Which of 16 crystals that contain tin has a minimum direct gap of 0.86 eV, within 0.04 eV? The minimum direct gap is calculated with rev-vdW-DF2 in CP2K for one candidate at a time. All crystal structures come from a prior relaxation with PBE+D3(BJ).

The mean atomic mass of each candidate is already known:

```
candidate  structure  mean atomic mass (u)
HfSn3SeS7       P3m1                  69.8
PtSnSe2S2         Pm                  89.3
ZnSnSe2          R3m                  85.5
ZrHfSn2S8         Pm                  63.6
ZrHfSnS6        P3m1                  64.5
Sn3Se5S         P3m1                  87.0
CaZnSn2O4       P4mm                  50.9
ZnCdSn2O4       P4mm                  59.9
ZrSnSe2S2      P-3m1                  72.0
GeSnSe2S2         Pm                  68.9
PtSnS4          C2/m                  73.7
ZrHfSnSe6       P3m1                  95.8
PtSnSe2S2       C2/m                  89.3
Sn3Se4S2       P-3m1                  81.8
Pt2SnSe6        C2/m                 109.2
PtSnS4          P2/m                  73.7
```

Among crystals that contain tin, a higher mean atomic mass mostly goes with a smaller minimum direct gap, according to earlier results. The search uses this.

Candidate 1, PtSnSe2S2 (Pm): minimum direct gap 0.52 eV. That is too low. Next comes a crystal with a lower mean atomic mass: PtSnS4 (C2/m), at 73.7 u. It gives 1.33 eV. From a straight line through the last two points, the target corresponds to a mean atomic mass of about 82.8 u. Sn3Se4S2, at 81.8 u, comes nearest among those left and yields 0.89 eV. This crystal satisfies the search for 0.86 eV. Total: three runs.